We searched 9 magnesium vacancies for one with a defect formation energy of 8.979 eV (within 0.200 eV). Candidates were calculated one after another with r2SCAN in VASP.

Earlier calculations had given the outward shift of the neighbours for every candidate, as shown in the following table.

<table>
<tr><th>candidate</th><th>crystal structure</th><th>defect</th><th>mean outward shift of neighbours (Å)</th></tr>
<tr><td>Mg2Sn3O8</td><td>P6_3mc</td><td>Mg vacancy (4-fold site), cell of 25 atoms</td><td>0.18</td></tr>
<tr><td>MgS</td><td>rock salt</td><td>Mg vacancy, cell of 31 atoms</td><td>0.07</td></tr>
<tr><td>MgZnO2</td><td>R3m</td><td>Mg vacancy, cell of 27 atoms</td><td>0.22</td></tr>
<tr><td>Mg4HfTiO8</td><td>P222_1</td><td>Mg vacancy (site 2 of 3), cell of 27 atoms</td><td>0.16</td></tr>
<tr><td>Mg3ZnO4</td><td>Pm-3m</td><td>Mg vacancy, cell of 31 atoms</td><td>0.12</td></tr>
<tr><td>Mg4Pd3</td><td>R-3</td><td>Mg vacancy (next to 2 Mg and 6 Pd), cell of 27 atoms</td><td>-0.31</td></tr>
<tr><td>Mg2FeH6</td><td>Fm-3m</td><td>Mg vacancy, cell of 35 atoms</td><td>0.07</td></tr>
<tr><td>Mg2CdHgTe4</td><td>Pm</td><td>Mg vacancy (site 1 of 2), cell of 31 atoms</td><td>-0.19</td></tr>
<tr><td>Mg5Te3Se2</td><td>C2/m</td><td>Mg vacancy (site 3 of 3), cell of 39 atoms</td><td>0.07</td></tr>
</table>

Earlier results had shown that, for magnesium vacancies, the outward shift of the neighbours and defect formation energy mostly rise together, a larger outward shift of the neighbours going with a higher defect formation energy. This informed the choice.

1. A first calculation for the Mg vacancy in Mg2FeH6 gave 4.518 eV.
2. Too low. The next candidate, the Mg vacancy in MgZnO2, had a larger outward shift of the neighbours of 0.22 Å and came out at 9.062 eV.

The result was within the tolerance, and the search ended with this crystal.